**Finding the biaxial strain in the (001) plane at which ZrHfO4 (Pc) reaches a target minimum direct gap**

Finding the biaxial strain in the (001) plane at which the minimum direct gap of ZrHfO4 (Pc) is 4.28 eV, within 0.02 eV, took several PBE calculations in Quantum ESPRESSO, which I describe below. For the structures, I took the ones previously relaxed with PBEsol. The settings open to us are -4.5, -3, -1.5 and 0 %, and no other values can be run.

To begin with I tried −4.5 %, which gave 3.96 eV. Because the run at the end of the range already gave too low a value, the remaining candidates all lay on one side of it. Of those, −3 % was next, and it gave 4.14 eV. On a straight line through the previous two points the target falls at about −1.8 %. Taking the nearest setting, −1.5 %, gave 4.27 eV. Since this lies within the tolerance, the search was complete after three runs.